The shear modulus of LiH (rock salt) depends on the share of H replaced by I. The aim is a value of 45.67 GPa, within 2.00 GPa. The runs use PBEsol in VASP. Calculations are available only at 0, 25, 50, 75 and 100 %.

The first run is at 100 %. It gives 15.06 GPa. A value that is too low came from the first run. That run used a setting at the end of the range. The remaining candidates all lie on one side. 50 % comes next. The result is 16.01 GPa.

The value moved toward the target but did not reach it. A run further on, at 0 %, gives 45.10 GPa. This is within the tolerance. The search ends here.